Identification among crystals of 5 elements of a crystal with a given minimum direct gap

From a set of 14 crystals of 5 elements, a crystal with a minimum direct gap of 3.91 eV (tolerance 0.20 eV) is sought. The calculations are carried out with r2SCAN in GPAW, for one candidate at a time. All structures used here were previously relaxed with PBE. The following table lists the candidates together with their mean atomic mass, which is already known.

<table>
<tr><th>candidate</th><th>structure</th><th>mean atomic mass (u)</th></tr>
<tr><td>Al4Ga2Sb4AsP</td><td>P3m1</td><td>70</td></tr>
<tr><td>NaH6SeO6F</td><td>R3</td><td>15</td></tr>
<tr><td>SrLaNbZnO6</td><td>F-43m</td><td>48</td></tr>
<tr><td>NaH6SO6F</td><td>R3</td><td>12</td></tr>
<tr><td>BaSrSnPbO6</td><td>P3m1</td><td>65</td></tr>
<tr><td>SrZrHfPbO6</td><td>R3m</td><td>66</td></tr>
<tr><td>SrLaTaZnO6</td><td>F-43m</td><td>57</td></tr>
<tr><td>SrLaZnSbO6</td><td>F-43m</td><td>51</td></tr>
<tr><td>BaSrZrSnO6</td><td>I-4</td><td>53</td></tr>
<tr><td>In2CuAgSe2S2</td><td>P-4</td><td>78</td></tr>
<tr><td>SrZrHfSnO6</td><td>R3m</td><td>57</td></tr>
<tr><td>BaCaYNbO6</td><td>F-43m</td><td>46</td></tr>
<tr><td>AlGa2In3As3P3</td><td>P31m</td><td>69</td></tr>
<tr><td>ScAlInBiO6</td><td>R3</td><td>49</td></tr>
</table>

For crystals of 5 elements, previous results show a tendency for the minimum direct gap to be smaller where the mean atomic mass is higher. This is used to guide the search.

For the first candidate, SrLaZnSbO6, the calculation yields 2.72 eV.

Too low. The search turns to BaCaYNbO6, whose mean atomic mass of 46 u is lower, and finds 3.45 eV.

With the value too low, NaH6SeO6F is chosen next for its lower mean atomic mass of 15 u. The calculation returns 3.97 eV.

The deviation from the target is within the tolerance, which identifies this crystal as the one sought.